# The thickness of a film with (10-10) faces at which AlN (P6_3/mmc) reaches the wanted ionisation energy

The question was which thickness of a film with (10-10) faces brings the ionisation energy of AlN (P6_3/mmc) to 5.78 eV, give or take 0.01 eV. I answered it with PBE0@PBE runs in GPAW. I didn't relax the structures with the method used here. They had been relaxed with r2SCAN beforehand. We can only run it at 8.6, 11.4, 14.3 and 17.2 Å.

I began with a run at 17.2 Å. It came out at 5.74 eV.
My first run was at an end of the range. The value came out too low. That leaves settings on one side only, so I moved to 11.4 Å. It gives 5.84 eV.
11.4 Å and 17.2 Å give results on either side of the target. So I went to 14.3 Å in between, which gave 5.78 eV.
This lies within the tolerance of the target. The search took three runs.